The target is a band gap of 2.8 eV, within 0.1 eV, and the candidates are 12 crystals that contain zirconium. Calculations with HSE06 in VASP are run for one of them at a time. For the structures themselves we relied on a previous relaxation with PBE.

We already know the mean atomic mass of all candidates, as follows.

```json
[
  {"candidate": "ZrFeO3 (R3c)", "mean atomic mass (u)": 39},
  {"candidate": "ZrTi2Pb3O9 (P-3m1)", "mean atomic mass (u)": 64},
  {"candidate": "Ba3ZrTi2O9 (Amm2)", "mean atomic mass (u)": 50},
  {"candidate": "ZrTi3O8 (Pm)", "mean atomic mass (u)": 30},
  {"candidate": "SrZrO3 (P4mm)", "mean atomic mass (u)": 45},
  {"candidate": "Li2ZrO3 (C2/c)", "mean atomic mass (u)": 26},
  {"candidate": "ZrHfTi2O8 (P2)", "mean atomic mass (u)": 41},
  {"candidate": "ZrTiSn2O6 (Pmm2)", "mean atomic mass (u)": 47},
  {"candidate": "Zr2TiSnS8 (C2/c)", "mean atomic mass (u)": 50},
  {"candidate": "ZrTiO4 (P-4m2)", "mean atomic mass (u)": 34},
  {"candidate": "ZrHfTiGeO8 (P2)", "mean atomic mass (u)": 43},
  {"candidate": "ZrSi3O8 (C222)", "mean atomic mass (u)": 25}
]
```

In earlier results for crystals that contain zirconium, the mean atomic mass and the band gap mostly move in opposite directions: a higher mean atomic mass tends to come with a smaller band gap. This informs which candidate we take. Our first choice is ZrSi3O8. The result is 6.0 eV. The result exceeds the target. Next comes Zr2TiSnS8, with a higher mean atomic mass of 50 u, and it gives 0.8 eV. That is too low, so we turn to a crystal with a lower mean atomic mass: ZrTiO4, whose mean atomic mass is 34 u. It gives 3.8 eV. A straight line through the last two results puts the target at a mean atomic mass of about 39 u. Of the remaining candidates, ZrFeO3 comes nearest (39 u), and it gives 3.3 eV. Too high. The next candidate, ZrHfTiGeO8, has a higher mean atomic mass of 43 u and gives 4.7 eV. With ZrHfTiGeO8, the value went the wrong way despite the rule of thumb. Evidently the mean atomic mass is not the only factor, and the search goes on. Since the value is too high, we pick a candidate with a higher mean atomic mass. That is ZrTiSn2O6, at 47 u, which yields 2.8 eV. With this crystal the target of 2.8 eV is met, and the search ends after six runs.